This search runs through 9 crystals of space group R3 one by one. It stops at a band gap of 3.66 eV, within 0.20 eV. All calculations use HSE06 in the unnamed plane-wave code.

Each candidate has a mean nearest-neighbour distance from earlier calculations. These are listed below.

```
candidate	mean nearest-neighbour distance (Å)
Mg2GeSnS6	2.443
Ru8SiGe7	2.427
Nb3V3CoRh	2.485
TiZn2GeO6	1.893
Mg2GeSnSe6	2.591
Mg2GeSnO6	1.946
YIn3O6	2.138
Zn4Si3GeO12	1.826
TiZn2PbO6	1.961
```

Earlier results cover crystals of space group R3. In these, the band gap is mostly smaller where the mean nearest-neighbour distance is larger. The search uses this as a guide.

The first candidate is Mg2GeSnS6. Its band gap comes out at 2.08 eV.

Too low. YIn3O6, with a smaller mean nearest-neighbour distance of 2.138 Å, comes next. It yields 3.56 eV.

This crystal fits the requirement. No further candidates are needed.